## Matching a wanted maximum zone-centre phonon frequency without LO shift within a set of crystals of space group P-43m

The task is to find, among 11 crystals of space group P-43m, one whose maximum zone-centre phonon frequency without LO shift is 396 cm⁻¹, within 9 cm⁻¹. Candidates are calculated one after another with PBEsol in VASP.

Earlier calculations give the following values of bulk modulus for the candidates:

```
candidate,bulk modulus (GPa)
Al4P3N,104
Cs4SnS4,15
Ga4As3P,73
Ga4As3N,84
AlIn3P4,72
In4As3P,58
Al4As3P,76
Hg4TeSe3,49
Ta3SiC4,220
Zn3BeTe4,53
Li3NbS4,11
```

Earlier results for crystals of space group P-43m show that those with a higher bulk modulus mostly have a higher maximum zone-centre phonon frequency without LO shift. We use this to guide the choice.

The first candidate is Cs4SnS4, with a maximum zone-centre phonon frequency without LO shift of 321 cm⁻¹. Because the result is too low, Hg4TeSe3 is calculated next. Its bulk modulus of 49 GPa is higher, and it yields 162 cm⁻¹. The result for Hg4TeSe3 moved away from the target, against the rule of thumb, so the bulk modulus is not all that counts. The search goes on. Because the result is too low, Al4P3N is calculated next. Its bulk modulus of 104 GPa is higher, and it yields 518 cm⁻¹. A straight line through the last two results puts the target at a bulk modulus of about 85 GPa. Of the remaining candidates, Ga4As3N comes closest, with 84 GPa, and gives 435 cm⁻¹. A linear estimate based on the last two results gives a bulk modulus of about 75 GPa. The closest remaining candidate, Al4As3P with 76 GPa, gives 395 cm⁻¹. That matches the target within the tolerance. This crystal is the one we were looking for.